### Finding the biaxial strain in the (0001) plane at which K2PtC2 (P-3m1) reaches a target band gap

I ask at which biaxial strain in the (0001) plane the band gap of K2PtC2 (P-3m1) reaches 2.52 eV, within 0.01 eV, and answer this with GLLB-SC calculations in GPAW. The structures used here had been relaxed beforehand with PBE, a different method. For this question I was limited to -2, -1, 0, +1 and +2 %.

I start at −1 % and obtain 2.48 eV.

The value lies below the target. With only one point I cannot tell the direction, so I try −2 % next and obtain 2.52 eV. This is close enough to 2.52 eV to meet the tolerance, and I stopped there.